**The pressure at which ZrPtSe4 (P2/m) reaches the target lattice parameter a**

This search looks for the pressure at which the lattice parameter a of ZrPtSe4 (P2/m) equals 5.7721 Å, with a tolerance of 0.0200 Å. The calculations are done with PBE+D3(BJ) in VASP 6.6.1. Results can be obtained at 0, 1.5, 3 and 6 GPa, but not at intermediate settings.

The search begins at 0 GPa, which gives 5.8893 Å.

The value so far is too high. Since pressure usually shortens the lattice parameters, the next setting is 1.5 GPa. It gives 5.7781 Å. The search ends here, after two runs. The result is within the tolerance.